This section seeks the pressure for which NiSi2 (fluorite) attains a Fermi velocity of 5.81 ×10⁵ m/s, allowing a deviation of 0.03 ×10⁵ m/s. The Fermi velocity is calculated with MS2 using GPAW 26.7.0. The calculations were performed on crystal structures that had first been relaxed with PBEsol. Runs were possible at 0, 4, 8, 12 and 16 GPa only, and the discussion below is confined to these settings.

As a starting point, the calculation at 0 GPa gives 6.26 ×10⁵ m/s. An extreme setting was chosen for the first run, and the result exceeds the target. Consequently the search is confined to one side of the range. The next run, at 8 GPa, returns 5.91 ×10⁵ m/s. From the last two runs, a linear estimate gives about 10.3 GPa. Of the available settings, 12 GPa lies closest, and it yields 5.80 ×10⁵ m/s. This meets the target: at 12 GPa, the value is 5.80 ×10⁵ m/s, after three runs in total.